A crystal with the wanted work function among films that contain zinc

The question was which of these 12 films that contain zinc has a work function of 3.91 eV, give or take 0.07 eV. I ran the candidates one by one with PBEsol in the unnamed plane-wave code.

The table lists the mean nearest-neighbour distance of every candidate. These values come from earlier calculations.

| candidate | crystal structure | film | mean nearest-neighbour distance (Å) |
|---|---|---|---|
| Zn2CdRu(100) | – | 7 Å, Cd at the surface | 2.59 |
| MgZn4O5(100) | C2/m | 17.4 Å | 2.03 |
| Lu4Zn2CuIr(10-10) | R-3m | 4.1 Å | 2.72 |
| Zn2Al7(10-10) | P-31m | 8.5 Å | 2.70 |
| Mg9Zn4Cd2O15(100) | – | 13 Å, Cd at the surface | 2.07 |
| Mg9Zn4Cu2O15(100) | – | 13 Å, Cu at the surface | 2.02 |
| Zn3Ru(100) | I4/mmm | 3.7 Å | 2.49 |
| Zn5Au(10-10) | P-62m | 4.1 Å | 2.56 |
| Mn5Zn2Al3Co10(110) | – | 10 Å, Zn at the surface | 2.39 |
| Mg5Zn10Te9O6(100) | – | 11 Å, O at the surface | 2.19 |
| Zn4NiCuPt2(110) | – | 9 Å, Cu at the surface | 2.54 |
| ZnCdO2(010) | Pmn2_1 | 12.2 Å | 1.97 |

Earlier results help here. For films that contain zinc, those with a larger mean nearest-neighbour distance mostly show a smaller work function. So the mean nearest-neighbour distance guides the search.

1. Mg5Zn10Te9O6(100) came first, with a result of 4.37 eV.
2. Too high. Next was Mn5Zn2Al3Co10(110), with a larger mean nearest-neighbour distance of 2.39 Å. The result was 4.83 eV.
3. With Mn5Zn2Al3Co10(110) the result moved the wrong way. So mean nearest-neighbour distance isn't the only factor. I continued from there. Since the last result is too high, tried Lu4Zn2CuIr(10-10) (a larger mean nearest-neighbour distance, 2.72 Å) and got 3.24 eV.
4. Drawing a straight line through the last two points gives a mean nearest-neighbour distance of roughly 2.58 Å. Zn2CdRu(100), at 2.59 Å, is the nearest one left. It gave 4.56 eV.
5. The last two results, on a straight line, call for a mean nearest-neighbour distance near 2.65 Å. Among the remaining crystals, Zn2Al7(10-10) is closest with 2.70 Å. Its result was 3.93 eV.

Zn2Al7(10-10) hits the target at 3.93 eV, after five runs.